The aim is to identify, among 13 crystals that contain bromine, one whose effective hole mass equals 1.753 mₑ within 0.060 mₑ. Each candidate is calculated separately in GPAW 26.7.0 using GLLB-SC. All structures used here were previously relaxed with r2SCAN.

The minimum direct gap of each candidate is known from earlier calculations and is listed below.

| candidate | minimum direct gap (eV) |
|---|---|
| CsCu2Br3 (Cmcm) | 3.678 |
| CsPbBrCl2 (P4/mmm) | 3.095 |
| Pb2SbBr (P3m1) | 0.971 |
| AuBr (I4_1/amd) | 3.439 |
| TlBr (Cmcm) | 3.802 |
| Rb3BrO (Pm-3m) | 3.570 |
| Cd2Bi2S4IBr (Cm) | 3.192 |
| SnPbBr2F2 (P4mm) | 4.026 |
| LiBr (rock salt) | 8.416 |
| RbPbBr3 (cubic perovskite) | 2.925 |
| CsPbBr3 (cubic perovskite) | 2.959 |
| KBr (rock salt) | 8.483 |
| K2TeBr6 (Fm-3m) | 3.335 |

Among crystals that contain bromine, earlier results indicate that a larger minimum direct gap mostly goes with a larger effective hole mass. The choice of candidates follows this trend.

Cd2Bi2S4IBr is taken as the starting candidate, and its effective hole mass is found to be 1.605 mₑ.

With the value too low, CsCu2Br3 is chosen next for its larger minimum direct gap of 3.678 eV. The calculation returns 1.569 mₑ.

For CsCu2Br3 the value moved in the wrong direction. This indicates that the minimum direct gap does not fully determine the result, and the search goes on. With the value too low, TlBr is chosen next for its larger minimum direct gap of 3.802 eV. The calculation returns 0.520 mₑ.

Contrary to expectation, TlBr gives a value further from the target. The minimum direct gap is evidently not the only factor, and the search proceeds. With the value too low, KBr is chosen next for its larger minimum direct gap of 8.483 eV. The calculation returns 1.731 mₑ.

This crystal therefore meets the target of 1.753 mₑ within the tolerance and is the one sought.